## Finding the biaxial strain in the (0001) plane that gives Si (P6_3/mmc) the wanted minimum direct gap

Calculations with ABINIT at the G0W0@LDA level are employed to determine the biaxial strain in the (0001) plane at which the minimum direct gap of Si (P6_3/mmc) equals 1.59 eV within 0.02 eV. The geometries entering these calculations stem from an earlier relaxation with PBEsol. In practice this question can only be addressed at -2.25, -1.5, -0.75 and 0 %, since these are the only settings at which runs are possible.

The first run, at −0.75 %, gives 1.74 eV. Being too high, the value calls for a second run to find the direction, and at −2.25 % this yields 2.02 eV. The last two results, joined by a straight line, point to a setting of about +0.05 %. The nearest one, 0 %, gives 1.60 eV. This value is within the tolerance of the target, so no further runs were needed, and the search was complete after three runs.